For Si2Ge4SnPb (I-4), the aim is a volume per atom of 23.65 Å³, within 0.06 Å³. The question is what biaxial strain in the (001) plane gets there, and LDA calculations in CP2K 2026.2 answer it. Not every setting is open to calculation. Runs can be carried out at -2, -1, 0, +1 and +2 % only.

At 0 %, the starting point, the result is 23.94 Å³.

The result so far is too high, and physics points the way: stretching a crystal usually gives it more volume. Moving accordingly to -2 % gives 23.36 Å³.

A straight line through the last two runs reaches the target at about -1.0 %. The nearest available setting is -1 %, which gives 23.65 Å³.

That is within the tolerance, so the search ends after three runs.